Finding the pressure that gives GaSbTeS2 (Imm2) the wanted lattice parameter c

At what pressure does the lattice parameter c of GaSbTeS2 (Imm2) come to 8.71 Å, within 0.04 Å? This is settled by calculations with UPET 0.3.1 using PET-OMAD-S. Calculations are available only at 0, 1, 2 and 3 GPa, so the answer has to be drawn from these settings.

Starting at 0 GPa, one obtains 9.27 Å.

The result so far was too high, and since pressure usually shortens the lattice parameters, the next run used 2 GPa, which gave 8.72 Å. This value is within the tolerance of the target, so no further runs were needed, and the search was complete after two runs.